### Memo: biaxial strain in the (0001) plane needed to reach a target volume per atom for MgSnO3 (R-3)

The task is to locate the biaxial strain in the (0001) plane at which MgSnO3 (R-3) reaches a volume per atom of 11.269 Å³, with a tolerance of 0.010 Å³. Calculations were done with PBEsol in VASP. Only the following settings can be checked: -1.5, -1, -0.5 and 0 %.

A first calculation at 0 % returns 11.343 Å³.
Current result: too high. It is known that stretching a crystal usually gives it more volume. That points to −1 %, which gives 11.199 Å³.
On a linear estimate the target lies at about −0.51 %. Running at the nearest available setting, −0.5 %, yields 11.271 Å³.
This lies within tolerance of the target of 11.269 Å³, and the search ends after three runs.